The goal is the pressure that brings the lattice parameter a of CsCl (rock salt) to 6.6654 Å, with a tolerance of 0.0200 Å. The runs use PBE in CP2K. We can run calculations only at 0, 1, 2, 3 and 4 GPa.

The search begins at 0 GPa, with a result of 7.1124 Å. Because pressure usually shortens the lattice parameters, a result that is too high points to 1 GPa as the next setting. That run gives 6.9498 Å.

A straight line through the last two runs reaches the target at about 2.7 GPa. The nearest available setting is 3 GPa, which gives 6.7351 Å. A straight line through the two latest results meets the target near 3.6 GPa, so the next run uses 4 GPa and returns 6.6559 Å. This lies within the tolerance of the target, so the search ends here.

The table below gives each run in turn, in the order in which it was made.

```
pressure (GPa)   a (Å)
0               7.1124
1               6.9498
3               6.7351
4               6.6559
```